**In search of the right pressure: the change in volume per atom of SrCN2 (R-3m)**

Using PBEsol in VASP 6.6.1, I looked for the pressure at which the change in volume per atom of SrCN2 (R-3m) equals -5.9 % to within 0.4 %. I could only run the calculations at 2, 4, 6 and 8 GPa, so the answer has to come from those settings.

I started at 8 GPa and got -10.1 %. Because I had started at an extreme setting and fallen short, there was only one direction left to go. I moved to 6 GPa and obtained -8.0 %.

By a straight line through the last two points, the target should lie around 4.0 GPa. At 4 GPa, the nearest setting, the result is -5.7 %. Since this is within the tolerance, there was no need for another run.